## Target density of states near the Fermi level in films that contain tantalum

Candidates: 12 films that contain tantalum. Target density of states near the Fermi level 0.545 states/eV per atom ± 0.020 states/eV per atom. One calculation per candidate, PBE, the unnamed code. From earlier calculations, mean nearest-neighbour distance is already available for each candidate:

\begin{tabular}{lrrr}
\hline
candidate & crystal structure & film & mean nearest-neighbour distance (Å) \\
\hline
TaWSi2GeC(100) & – & 8 Å, C at the surface & 2.25 \\
Sc2Ta2GaAs(110) & F222 & 6.8 Å & 2.71 \\
Ta2Nb4C3(100) & C2/m & 8.1 Å & 2.15 \\
Ta5V2N7(11-20) & – & 10 Å, V at the surface & 2.14 \\
Ta4NbC5(100) & C2/m & 4.6 Å & 2.06 \\
Ta4Nb2SiC5(100) & – & 10 Å, Nb at the surface & 2.17 \\
TaMn(100) & Cmmm & 11.1 Å & 2.55 \\
TiTaAlC(10-10) & P-3m1 & 13.3 Å & 2.29 \\
TaNbRu2(110) & P4/mmm & 6.5 Å & 2.67 \\
HfTa2C3(001) & Immm & 14.4 Å & 2.22 \\
Ta3NbWC5(100) & – & 9 Å, W at the surface & 2.09 \\
TaWO4(100) & P-42\_1m & 5.0 Å & 1.91 \\
\hline
\end{tabular}

Previous results for films that contain tantalum: larger mean nearest-neighbour distance, mostly higher density of states near the Fermi level. Used to order the candidates.

1. The first candidate, Ta3NbWC5(100), gives 0.415 states/eV per atom.
2. Below target, so larger mean nearest-neighbour distance next: HfTa2C3(001), mean nearest-neighbour distance 2.22 Å, gives 0.295 states/eV per atom.
3. Against the heuristic: HfTa2C3(001) is further from the target. Mean nearest-neighbour distance is not all that counts. Continuing. To bring the result up, TaMn(100) is calculated next, with a larger mean nearest-neighbour distance of 2.55 Å. It gives 0.804 states/eV per atom.
4. Linear estimate: mean nearest-neighbour distance about 2.38 Å. Closest remaining candidate TiTaAlC(10-10) (2.29 Å): 0.545 states/eV per atom.

That meets the target of 0.545 states/eV per atom, so this crystal is the one looked for. Stopped after four runs.